Which of the point defects in crystals that contain calcium has the wanted maximum gap near the Fermi level

Which of these 15 point defects in crystals that contain calcium reaches a maximum gap near the Fermi level of 2.52 eV? A miss of up to 0.10 eV is allowed. We compute the maximum gap near the Fermi level of one candidate after another, using PBEsol in GPAW 26.7.0. Below is the change in volume per atom for each candidate. These values come from earlier calculations.

```
candidate	crystal structure	defect	change in volume (%)
CaCO3	R-3c	25% Cu	-6.0
Ca3BiN	Pm-3m	25% Sn	-0.2
Rb2Ca2SbAs	P4mm	25% Ba, +1.5% biaxial strain in the (001) plane	-0.4
CaPbS2	R-3m	Bi-doped, cell of 28 atoms	0.7
SrCa4S5	R-3m	Cl-doped, cell of 30 atoms	-0.3
BaSrCa2Sn2	Pmn2_1	K-doped, cell of 24 atoms	1.3
BaCa2S3	P-3m1	Br-doped, cell of 24 atoms	0.5
CaMgAsI	Pmm2	Ge-doped, cell of 32 atoms	0.0
Ca4SiGe	P4/mmm	Bi-doped, cell of 24 atoms	1.6
CaCl2	Pnnm	Na-doped, cell of 24 atoms	0.3
CaF2	fluorite	Rh-doped, cell of 24 atoms	-0.8
Ca2Br3Cl	Pm	Cu-doped, cell of 24 atoms	-3.8
CaPbF4	P2_1/m	12.5% O	-2.4
Ca2AsCl	P3m1	Cu-doped, +1.5% biaxial strain in the (0001) plane, cell of 36 atoms	0.7
CaMgFeH6	F-43m	Al-doped, cell of 36 atoms	3.2
```

For point defects in crystals that contain calcium, earlier results link change in volume per atom and maximum gap near the Fermi level. Where the change in volume per atom is larger, the maximum gap near the Fermi level is mostly smaller. That steers the search.

We begin with Ca3BiN with 25% Sn. It gives 0.21 eV. This is below the target. Next comes Cu-doped Ca2Br3Cl, whose change in volume per atom is smaller: -3.8 %. It gives 3.36 eV. The last two results, joined by a straight line, point to a change in volume per atom of roughly -2.8 %. Next: CaPbF4 with 12.5% O (-2.4 %), result 2.91 eV. A straight line through the last two results puts the target at a change in volume per atom of about -1.2 %. Of the candidates left, Rh-doped CaF2 comes nearest, at -0.8 %, and it gave 2.48 eV. This crystal meets the target of 2.52 eV. The search is complete.